The search covers 14 films that contain arsenic. For each candidate, SIESTA 5.4.2 calculates the electron affinity with PW91. The target is 4.16 eV, with a tolerance of 0.07 eV. Before these calculations, the structures had been relaxed with PBEsol. Earlier calculations provide the starting data. The table lists the band gap for each candidate.

| candidate | crystal structure | film | band gap (eV) |
|---|---|---|---|
| Si4AsN3O2(110) | – | 9 Å, As at the surface | 0.9 |
| InAs(110) | zinc blende | 12.9 Å | 0.7 |
| Ga2AsN(11-20) | P3m1 | 3.6 Å | 2.1 |
| AlGa2AsP2(11-20) | P3m1 | 5.9 Å | 0.4 |
| LiAsSe2(010) | Cc | 8.1 Å | 0.8 |
| GaIn2SbAs2(11-20) | P3m1 | 4.3 Å | 1.5 |
| Al2GaAs3(100) | Imm2 | 6.0 Å | 0.3 |
| ZnSnSbAs(11-20) | R3m | 8.5 Å | 0.3 |
| GaAs(110) | zinc blende | 18.1 Å | 0.9 |
| VZn2BAs4(100) | I-4 | 5.3 Å | 0.3 |
| K4ZnAsP(11-20) | R3m | 5.6 Å | 1.0 |
| CdGeAs2(110) | I-42d | 16.8 Å | 0.6 |
| In3SbAs2(100) | I-4m2 | 8.9 Å | 0.8 |
| Ga2In2As3P(010) | Cm | 4.1 Å | 1.7 |

The choice of candidates is guided by earlier results for films that contain arsenic. In these, the electron affinity is mostly smaller when the band gap is larger.

1. Ga2AsN(11-20) is calculated first. It gives 3.17 eV.
2. The value is too low. GaIn2SbAs2(11-20) is calculated next, because its band gap of 1.5 eV is smaller. The result is 3.52 eV.
3. A straight line through the last two results puts the target at a band gap of about 0.4 eV. Among the remaining candidates, AlGa2AsP2(11-20) comes nearest, at 0.4 eV. It gives 4.91 eV.
4. The linear estimate through the last two points is a band gap of about 1.0 eV. No remaining candidate matches it exactly. K4ZnAsP(11-20) is nearest, at 1.0 eV, and gives 0.62 eV.
5. The last two results define a straight line in band gap. This line meets the target near 0.5 eV. CdGeAs2(110) is nearest to that, at 0.6 eV, and gives 4.31 eV.
6. Fitting a straight line to the last two results gives a band gap of about 0.6 eV. Of the candidates left, InAs(110) is closest, with 0.7 eV. It yields 4.17 eV.

This crystal is the one that was looked for. The search ends here.